**Target film height of GeSb2Te4 (single layer): determination of the biaxial strain in its plane**

The biaxial strain in its plane is sought at which GeSb2Te4 (single layer) has a film height of 11.051 Å within 0.010 Å. Each run is a PBE calculation in GPAW 26.7.0. The choice of setting is restricted to -0.75, 0, +0.75 and +1.5 %.

A first run at 0 % yields 11.132 Å. Too high. One run gives no direction, so a second is made at +1.5 %: 10.984 Å. A linear estimate from the last two runs puts the target near +0.82 %. The closest setting available is +0.75 %, which gives 11.056 Å. This meets the target within the tolerance, and no further runs are needed.

The runs are given below in the sequence in which they were performed.

```
strain (%)  height (Å)
0               11.132
1.5             10.984
0.75            11.056
```